The aim of this part of the work was to locate the strain along [100] under uniaxial stress for which the effective hole mass of ZrHfSi2O8 (I-4m2) equals 2.204 mₑ within a tolerance of 0.010 mₑ. The calculations were carried out with PBEsol in VASP. Since runs are possible only at -2.4, -1.6, -0.8 and 0 %, the answer is restricted to these values.

We began at 0 %, where the calculation yields 2.362 mₑ. With the first run at the edge of the range giving too high a value, the search could continue in one direction only, and the run at -1.6 % then gave 2.198 mₑ.

The result is thus within the tolerance, and the search concluded after two runs in total. Interpolation between the existing runs indicates that exactly 2.204 mₑ corresponds to a setting of about -1.541 %.